Which of 12 crystals of space group P4mm has a maximum zone-centre phonon frequency without LO shift of 785.6 cm⁻¹, within 20.0 cm⁻¹? The maximum zone-centre phonon frequency without LO shift is calculated with SevenNet-l3i5+D3(BJ) in SevenNet, one candidate at a time. The following table gives the mean atomic mass, known in advance, for all candidates:

| candidate | mean atomic mass (u) |
|---|---|
| LuScBr2O2 | 68.6 |
| BaTiO3 | 46.6 |
| MgTiO3 | 24.0 |
| AgSbO2 | 65.4 |
| ScAl2GaN4 | 28.1 |
| NaTi2BiO6 | 42.4 |
| AgBiO2 | 87.2 |
| NaAgHI | 64.7 |
| PbTiO3 | 60.6 |
| Na2TaNbO6 | 41.6 |
| CaSnO2 | 47.7 |
| Ba2SnPbF8 | 62.7 |

For crystals of space group P4mm, mean atomic mass and maximum zone-centre phonon frequency without LO shift mostly move in opposite directions in earlier results. A higher mean atomic mass thus points to a lower maximum zone-centre phonon frequency without LO shift. This rule is limited to crystals of space group P4mm.

The first candidate is Na2TaNbO6. Its maximum zone-centre phonon frequency without LO shift comes out at 875.3 cm⁻¹.

The result is above the target, so we pick a crystal with a higher mean atomic mass. This is CaSnO2, with 47.7 u. It yields 428.1 cm⁻¹.

A linear estimate from the last two results points to a mean atomic mass of about 42.8 u. The closest candidate left is NaTi2BiO6, with 42.4 u. Its result is 773.8 cm⁻¹.

NaTi2BiO6 gives 773.8 cm⁻¹ and meets the target. The search needed three runs.